A search is made among 9 crystals of space group Imm2 that contain tin for a maximum zone-centre phonon frequency without LO shift of 386.15 cm⁻¹, within 20.00 cm⁻¹. One candidate at a time is calculated, with PBEsol in the unnamed plane-wave code.

Known in advance for all candidates is the mean atomic mass, given in the following table.

```
candidate    mean atomic mass (u)
Si5Ge7Sn2                      63
MgSn2Pb2Se5                   107
HfSiGeSnO8                     44
Ge2SnC3                        50
Cu2SnO3                        49
SnPb2C3                        95
Cu2SnTe3                      105
Ge3Sn3N8                       49
Be4SnSe4S                      50
```

Previous results for crystals of space group Imm2 that contain tin indicate that a higher mean atomic mass mostly comes with a lower maximum zone-centre phonon frequency without LO shift. Candidates were chosen with this in mind. The first candidate is Cu2SnO3, with a maximum zone-centre phonon frequency without LO shift of 560.46 cm⁻¹. The result is too high, so a crystal with a higher mean atomic mass is taken next: Si5Ge7Sn2, with 63 u. It gives 389.26 cm⁻¹. This crystal meets the target. The search was completed in two runs.